### Adjusting the strain along [100] under uniaxial stress to obtain a chosen transverse strain for Ba2TiNbO6 (P4/mmm)

The question addressed by these vdW-DF-cx calculations in SIESTA is at which strain along [100] under uniaxial stress the transverse strain of Ba2TiNbO6 (P4/mmm) equals 0.46 %, within a tolerance of 0.05 %. Runs can be performed at -2, -1, +1 and +2 %, and at no settings in between.

The first run, at -1 %, gives 0.23 %. At this point the result is too low. It is known that a crystal that is stretched in one direction usually shrinks across it. This points the search toward -2 %, where the value is 0.48 %. The value is close enough to the target, and the search ends after two runs.